Goal: among 15 films that contain phosphorus, find one with an ionisation energy of 8.893 eV, within 0.040 eV. Ionisation energy is calculated one candidate at a time with SCAN in VASP 6.6.1. All structures were relaxed with PBEsol before these calculations. Band gap of the candidates, from earlier calculations:

\begin{tabular}{lrrr}
\hline
candidate & crystal structure & film & band gap (eV) \\
\hline
B2PN(11-20) & P3m1 & 8.6 Å & 1.03 \\
Al2In3SbP4(010) & Cm & 4.1 Å & 1.91 \\
BP(10-10) & wurtzite & 11.0 Å & 0.76 \\
AlGa3AsP3(11-20) & R3m & 7.8 Å & 1.40 \\
AlIn4As3P2(100) & C2 & 18.7 Å & 1.15 \\
Al2SbP(11-20) & R3m & 8.2 Å & 1.08 \\
Al4AsP3(010) & Cm & 9.8 Å & 1.21 \\
Al2GaInP4(11-20) & P3m1 & 9.8 Å & 1.84 \\
Al2Ga2InP5(100) & Imm2 & 5.9 Å & 0.37 \\
GaPO4(100) & I-4 & 9.9 Å & 3.73 \\
Cd2P3I(001) & C2/c & 7.4 Å & 0.34 \\
Al3Sb2P(110) & Cmc2\_1 & 12.5 Å & 1.47 \\
AlIn2AsP2(11-20) & P3m1 & 8.2 Å & 1.51 \\
Ga3AsP2(100) & I-4m2 & 7.8 Å & 1.28 \\
PtP2(001) & Pa-3 & 5.7 Å & 0.63 \\
\hline
\end{tabular}

Earlier results on films that contain phosphorus show a trend: where band gap is larger, ionisation energy is mostly higher. Candidates are chosen with this in mind.

1. Starting point PtP2(001), result 5.615 eV.
2. Result too low. Next candidate GaPO4(100), band gap 3.73 eV, larger than before. Result 8.900 eV.

This crystal is the one the search was looking for.